This search asks which pressure gives BaSrZr2O6 (Fm-3m) a volume per atom of 14.031 Å³, with a tolerance of 0.060 Å³. The answer comes from a series of calculations with PBEsol in Quantum ESPRESSO 7.5. Only 0, 4, 8 and 16 GPa are available as settings for the runs, and any answer must be chosen from among them.

Our first calculation, at 16 GPa, yields 13.258 Å³. Because the current value is too low, we need to push it the other way. Here a basic physical fact helps: pressure lowers the volume per atom. Following it, we choose 8 GPa and obtain 13.761 Å³. A linear estimate from the last two runs points to roughly 3.7 GPa. The nearest setting we can use is 4 GPa, which gives 14.055 Å³. This is close enough to 14.031 Å³ to count as a match, so no further runs are needed. In total we made three runs.